Question: which of 12 crystals of space group P4/mmm that contain aluminium reaches an elastic constant C33 of 208 GPa, to within 7 GPa? Candidates are run one after another with PBE in VASP 6.6.1. The table below lists the formation energy of each candidate, as found in earlier calculations.

| candidate | formation energy (eV/atom) |
|---|---|
| TiAl5CoMo | -0.26 |
| SrTiAl2O6 | -2.61 |
| YAlN2 | -1.02 |
| HfAl2GeO6 | -2.38 |
| Al5Ni3Cu2 | -0.49 |
| SrZrAl2O6 | -2.93 |
| Al2RhRu | -0.89 |
| SrHfAl2O6 | -2.92 |
| Al5Ni2Cu3 | -0.37 |
| TaAlCo2 | -0.39 |
| Ta3Al5 | -0.23 |
| TiAlIr2 | -0.91 |

The choice is guided by earlier results for crystals of space group P4/mmm that contain aluminium, where the elastic constant C33 is mostly lower when the formation energy is higher.

1. The first candidate is SrHfAl2O6, with an elastic constant C33 of 350 GPa.
2. The result is above the target, so the next candidate should have a higher formation energy. Al2RhRu, with -0.89 eV/atom, comes out at 345 GPa.
3. Too high. We move to a higher formation energy and try Ta3Al5 (-0.23 eV/atom), which gives 208 GPa.

This crystal is the one we were after, and the search ends.